**Solution sheet: Young's modulus of crystals of space group Pm-3m**

Goal: a Young's modulus of 62.16 GPa, within 9.00 GPa. Candidates: 14 crystals of space group Pm-3m. Method: PET-OMAD-S in UPET 0.3.1, one candidate per run. The table below gives the volume per atom for each candidate. The values come from earlier calculations.

\begin{tabular}{lr}
\hline
candidate & volume per atom (Å³) \\
\hline
Sc3AlO & 16.3 \\
Na4H3I & 22.4 \\
Ti3InGe & 20.4 \\
Zr4As3N & 18.0 \\
Nb4Si3C & 15.2 \\
TeSe7 & 22.8 \\
YIn3N4 & 13.1 \\
CaMg3O4 & 10.6 \\
K4HBr3 & 33.4 \\
K4H3I & 31.8 \\
Sr3PbS4 & 26.4 \\
Zn3GaN & 14.0 \\
Ba3PbF8 & 18.9 \\
Li4H3I & 15.7 \\
\hline
\end{tabular}

The rule for crystals of space group Pm-3m is simple. A larger volume per atom mostly comes with a lower Young's modulus. So volume per atom guides the search.

1. The calculation for Na4H3I comes first. It gives a Young's modulus of 28.52 GPa.
2. The value is too low. A smaller volume per atom should help, so we try Ba3PbF8 (18.9 Å³). It gives 50.76 GPa.
3. A straight line through the last two results puts the target at a volume per atom of about 17.1 Å³. Of those left, Sc3AlO comes nearest, with 16.3 Å³. It gives 165.12 GPa.
4. The last two results give a straight line. The target lies at a volume per atom of about 18.6 Å³. Of the candidates left, Zr4As3N is closest (18.0 Å³). It gives 160.41 GPa.

Answer: none. After four runs, the wanted volume per atom should fall between 18.0 Å³ and 18.9 Å³. None of the remaining candidates has a volume per atom in that interval. The nearest result was Ba3PbF8's, at 50.76 GPa.